The search looks among 13 crystals that contain gallium for one with a formation energy of -0.4846 eV/atom, to within 0.0400 eV/atom. Candidates are calculated one after the other with LAK in VASP 6.6.1. Earlier calculations provide the volume per atom for all candidates, shown in the table.

| candidate | structure | volume per atom (Å³) |
|---|---|---|
| ScGaInN3 | P3m1 | 11.41 |
| GaBSbP | P3m1 | 20.04 |
| AlGa4Sb4As | Cm | 29.30 |
| GaNi5As | P4/mmm | 12.52 |
| GaIn3As2P2 | Pmm2 | 26.74 |
| Ga4SbAs2P | P-42m | 24.76 |
| Ga3SbPN | P3m1 | 20.76 |
| GaAlN2 | P-4m2 | 11.13 |
| Ga2Pd | antifluorite | 18.37 |
| Sc3GaO | Pm-3m | 16.93 |
| GaInSb2 | P3m1 | 34.06 |
| AlGaInN3 | P3m1 | 12.77 |
| AlGaIn4N6 | P3 | 14.34 |

Earlier results for crystals that contain gallium show that those with a larger volume per atom mostly have a higher formation energy. This guides the choice of the next candidate.

The first candidate is GaInSb2, with a formation energy of -0.2776 eV/atom. To bring the value down, a crystal with a smaller volume per atom is chosen: AlGa4Sb4As, at 29.30 Å³. It gives -0.3041 eV/atom. The result is above the target. The next candidate, GaIn3As2P2, has a smaller volume per atom of 26.74 Å³ and gives -0.4550 eV/atom. That matches the target of -0.4846 eV/atom, and the search stops with this crystal.